The aim is a lattice parameter c of 28.827 Å for In2Te3 (R-3m), within 0.040 Å, by changing the pressure. Each setting was calculated with r2SCAN+D3(BJ), using the unnamed plane-wave code. Keep in mind that we can only run the calculations at 0, 0.5, 1 and 2 GPa, so the answer has to be one of those settings.

A first run at 0 GPa gives 29.340 Å.

The current result is too high, and pressure usually shortens the lattice parameters. Putting those two together, the next setting to try was 0.5 GPa. It gave 29.046 Å.

If the value changed linearly, the target would be reached near 0.87 GPa. So the next run is at 1 GPa, the nearest setting available, giving 28.813 Å.

That is within the tolerance, so the search stops here.